Looking through crystals that contain strontium for the right effective hole mass

This example shows how to search 8 crystals that contain strontium for an effective hole mass of 1.584 mₑ, to within 0.070 mₑ, by calculating the effective hole mass of one candidate at a time with r2SCAN+rVV10 in VASP. The crystal structures used here had already been relaxed with PBEsol, which is a different method. From earlier calculations we already know the band gap of each candidate:

| candidate | structure | band gap (eV) |
|---|---|---|
| SrWS4 | I4_1/a | 1.333 |
| Ba3SrTa2O9 | P-3m1 | 3.904 |
| Sr2SnO4 | I4/mmm | 3.601 |
| SrLiP | P-62m | 1.634 |
| SrWSe4 | I4_1/a | 0.777 |
| SrLi2Nb2O7 | Cmcm | 2.197 |
| SrWO4 | I4_1/a | 4.727 |
| SrLaInO4 | I4mm | 3.273 |

Among crystals that contain strontium, a larger band gap has mostly gone with a larger effective hole mass in earlier results, and this helps us decide what to try next.

First, SrLiP: the calculation gives 0.334 mₑ. Too low. Following the rule of thumb, we move to a larger band gap and try Ba3SrTa2O9 (3.904 eV), which gives 1.562 mₑ. This lies within the tolerance, so we have found our crystal after two runs.